**Y2Sc3In3N8 (Cmm2): setting the mean nearest-neighbour distance by means of the share of Sc replaced by Al**

The question is at which share of Sc replaced by Al the mean nearest-neighbour distance of Y2Sc3In3N8 (Cmm2) reaches 2.1263 Å, within 0.0300 Å. Calculations with r2SCAN in the unnamed plane-wave code provide the answer. Only the settings 0, 33.3, 66.7 and 100 % can be examined, as the runs are restricted to these values.

Starting at 100 %, the calculation gives 2.0361 Å. With the first run placed at one end of the range of settings and its result too low, the remaining candidates all lay on one side, and the following run, at 33.3 %, gave 2.2255 Å.

From the last two runs, a linear estimate puts the target at roughly 68 %. The closest setting that can be used is 66.7 %, where the value is 2.2078 Å. No available setting meets the target of 2.1263 Å within the tolerance. It falls between the results of the adjacent settings 66.7 % and 100 %, of which 66.7 % comes closest with 2.2078 Å. Linear interpolation between them places the target at roughly 83 %.